### Matching a prescribed minimum direct gap within a set of crystals of space group R3m that contain sulfur

To find which of 14 crystals of space group R3m that contain sulfur reaches a minimum direct gap of 1.915 eV within 0.070 eV, the candidates are calculated one by one with r2SCAN+rVV10 in VASP 6.6.1. The crystal structures had been relaxed beforehand with PBE+D3(BJ). Each candidate's mean atomic mass is known in advance, as the following table shows.

| candidate | mean atomic mass (u) |
|---|---|
| Al2SeS | 41 |
| As4Te3S3 | 78 |
| Sb2TeSeS | 96 |
| BiSbS3 | 85 |
| Sb2Te2S | 106 |
| BeGeS3 | 36 |
| ZrSeS | 67 |
| ScSb3Te5S | 108 |
| Bi2Te2S | 141 |
| Ga2SeS | 63 |
| WS2 | 83 |
| MoSeS | 69 |
| Mo2SeS3 | 61 |
| Bi2TeSeS | 131 |

Earlier results for crystals of space group R3m that contain sulfur show that those with a higher mean atomic mass mostly have a smaller minimum direct gap. This guides the choice among the candidates. With ZrSeS as the first candidate, the result is 1.227 eV. Next comes Al2SeS, chosen for its lower mean atomic mass of 41 u because the last result was too low, and it yields 2.800 eV. Drawing a straight line through the last two results places the target near a mean atomic mass of 56 u. The closest remaining candidate is Mo2SeS3, with 61 u, which yields 1.433 eV. Taken together, the three runs narrow the expected mean atomic mass of the wanted crystal to the range between 41 u and 61 u, with 1.915 eV as the aim. None of the candidates not yet tried lies in that range, so the search stops here. The closest value obtained was 1.433 eV, for Mo2SeS3.